Which share of Hf replaced by Sn gives ZrHf3O8 (I-42m) the wanted density

The target is a density of 7.38 g/cm³ for ZrHf3O8 (I-42m), within 0.10 g/cm³, and the setting to find is the share of Hf replaced by Sn. The runs used MACE-MPA-0 in MACE. We can only run the calculations at 0, 33.3, 66.7 and 100 %.

The first setting is 0 %. The result is 9.16 g/cm³. With the first run at the limit of the range giving a value that was too high, every remaining setting lies on one side of it. Next in line was 33.3 %, which gave 8.30 g/cm³.

The last two runs give a linear estimate of about 69 %. The next run is at 66.7 %, the nearest setting, and gives 7.45 g/cm³. The result is within the tolerance. The search is finished after three runs.